Screening crystals that contain nitrogen for a chosen bulk modulus

Among 11 crystals that contain nitrogen, we look for one whose bulk modulus equals 150 GPa to within 5 GPa. The bulk modulus is calculated with PET-OMat-S in UPET, one candidate after another.

Earlier calculations provide the volume per atom for each of the candidates, and we collect these values in the table that follows.

| candidate | structure | volume per atom (Å³) |
|---|---|---|
| ZrCr3N4 | Cmmm | 9.81 |
| Zr2TaN3 | I4/mmm | 11.66 |
| TaRuN2 | P6_3/mmc | 10.37 |
| Zr2HfTiN4 | Cm | 11.46 |
| HfGe5N8 | Pm | 13.46 |
| Zr5HfN6 | C2/m | 12.06 |
| YInN2 | C2/m | 13.97 |
| Zn2SiSnN4 | Pc | 12.17 |
| YSc2Al3N6 | Cm | 10.65 |
| Sc4GaN5 | I4/m | 11.26 |
| Ga3As2N | P3m1 | 19.59 |

Earlier results for crystals that contain nitrogen show that those with a larger volume per atom mostly have a lower bulk modulus, and this guides our choice among the candidates.

The first candidate is Zr5HfN6, and the calculation gives a bulk modulus of 238 GPa. As the last result is too high, we pick HfGe5N8, whose volume per atom of 13.46 Å³ is larger, and find 150 GPa. With this result inside the tolerance, we have found the crystal we were looking for.